### Finding the biaxial strain in the (001) plane at which AlGaInP3 (Imm2) reaches a given band gap

Using PBE in Quantum ESPRESSO 7.5, we search for the biaxial strain in the (001) plane at which the band gap of AlGaInP3 (Imm2) lies within 0.010 eV of 1.146 eV. In this exercise the calculations can be carried out only at the settings -1.5, 0, +1.5 and +3 %, so the answer must be chosen from among these values.

Our first run is made at 0 %, and it gives 1.356 eV. Because the value is too high and one point fixes no direction, we take a second point at +1.5 %, where we find 1.281 eV. A straight line through the last two runs reaches the target at about +4.2 %. The nearest available setting is +3 %, and it gives 1.141 eV. This falls within the tolerance, and with it the search ends after three runs in all.